## Screening crystals that contain manganese by longitudinal speed of sound

Which of 11 crystals that contain manganese has a longitudinal speed of sound of 3.891 km/s, within 0.100 km/s? We calculate the longitudinal speed of sound with PET-OMat-S in UPET, one candidate at a time. The table lists the mean nearest-neighbour distance of every candidate, taken from earlier calculations.

```
candidate              mean nearest-neighbour distance (Å)
Mn2Co3Pt2 (I4/mmm)                                    2.48
MgMnF6 (Fm-3m)                                        1.86
MnPtAs (half-Heusler)                                 2.60
Mn2TeSe (P3m1)                                        2.61
MnWSeS (P3m1)                                         2.47
LaMnRuSi2 (I-4m2)                                     2.57
MnZn2Au (P4/mmm)                                      2.69
MnZn5O6 (P3m1)                                        2.01
MnCoNiPt (Pmmm)                                       2.59
MnFe3Pd4 (I4/mmm)                                     2.69
HfMn3Fe3Si5Ge (P1)                                    2.43
```

Among crystals that contain manganese, a larger mean nearest-neighbour distance mostly goes with a lower longitudinal speed of sound, according to earlier results. This guides our next pick.

First we calculate Mn2TeSe, which gives a longitudinal speed of sound of 3.344 km/s.

The result falls short, so we pick Mn2Co3Pt2, whose mean nearest-neighbour distance is smaller at 2.48 Å. We obtain 5.089 km/s.

We fit a straight line to the last two results and read off a mean nearest-neighbour distance of about 2.57 Å. Next is LaMnRuSi2, whose mean nearest-neighbour distance of 2.57 Å is closest. It gives 5.594 km/s.

The result for LaMnRuSi2 moves away from the target, against the rule of thumb, so the mean nearest-neighbour distance does not decide everything. Since the value lies above the target, we move to a larger mean nearest-neighbour distance and take MnPtAs, at 2.60 Å. It yields 3.886 km/s.

The result lies within the tolerance of the target, which makes this the crystal we seek.